Pressure as a control parameter for the lattice parameter a of TlPbI2Br (P4/mmm)

At which pressure does the lattice parameter a of TlPbI2Br (P4/mmm) reach 6.088 Å, within 0.020 Å? This section answers the question with PBEsol calculations in Quantum ESPRESSO. Calculations are available only at 0, 1.5, 3 and 6 GPa.

The initial run is made at 0 GPa and gives 6.215 Å. So far the value is too high. It is known that pressure usually shortens the lattice parameters. The next run accordingly used 3 GPa and obtained 5.969 Å.

A straight line through the previous two results crosses the target at about 1.5 GPa. Taking the nearest available setting, 1.5 GPa, yields 6.075 Å. The value falls within the tolerance, which ends the search after three runs.